Aim: find which of 10 crystals of four elements has a minimum direct gap of 5.676 eV, within 0.200 eV. The minimum direct gap is calculated with G0W0@PBE in VASP, one candidate at a time. Before these calculations, the structures had been relaxed with PBEsol.

For every candidate, the mean atomic mass is known in advance. It is listed below.

| candidate | mean atomic mass (u) |
|---|---|
| KAg2PS4 (I-42m) | 52 |
| ZrSi2GeO8 (C2/m) | 29 |
| Al5InAs4P2 (Pmm2) | 51 |
| AlGaIn2S6 (P1) | 52 |
| MgZrB2O6 (R-3) | 23 |
| BaLi4Se2I2 (P4/mmm) | 64 |
| Ba2H3NO6 (P-62m) | 32 |
| Na3As2PBr2 (Fmm2) | 51 |
| InTlTeSe (Ima2) | 131 |
| ZrSnPb2Se6 (Cm) | 110 |

Guide for the search: in earlier results for crystals of four elements, the minimum direct gap is mostly smaller where the mean atomic mass is higher.

Start with AlGaIn2S6. The run gives 2.696 eV. Too low. So the next candidate has a lower mean atomic mass. This is MgZrB2O6, at 23 u. Result: 6.840 eV. A straight line through the last two results puts the target at a mean atomic mass of about 31 u. Of the candidates left, Ba2H3NO6 comes nearest with 32 u, and it gives 5.780 eV. The result is within the tolerance. This crystal is the answer. The search took three runs.